At which biaxial strain in the (0001) plane does the minimum direct gap of ScInO3 (P6_3/mmc) reach 2.252 eV, within 0.010 eV? This section answers the question with PBEsol calculations in Quantum ESPRESSO. The runs can only be made at the following settings: -1, -0.5, 0, +0.5 and +1 %.

At +0.5 %, the first run gives a value of 2.315 eV. That is too high. To find out which way to move, a second run at +1 % is needed. It gives 2.250 eV.

This is within the tolerance, so the search ends after two runs. An interpolation between the runs places the exact value of 2.252 eV near +0.985 %.